## Finding the biaxial strain in the (0001) plane at which ZnS (P6_3mc) reaches a target density

To find the biaxial strain in the (0001) plane at which the density of ZnS (P6_3mc) is 4.054 g/cm³, within 0.009 g/cm³, I ran a series of calculations with PET-OMat-S in UPET. Runs are possible only at -1.6, -0.8, 0, +0.8 and +1.6 %, so that is the set of settings to choose from.

To begin with I tried 0 %, which gave 4.003 g/cm³. The value so far was too low, and since stretching a crystal usually lowers its density, the next setting had to lie on the side that corrects this. I chose -1.6 %, which gave 4.097 g/cm³. Drawing a straight line through the last two results puts the target at roughly -0.87 %. The closest setting I could use was -0.8 %, and there the result was 4.049 g/cm³. Since this lies within the tolerance, the search was complete after three runs.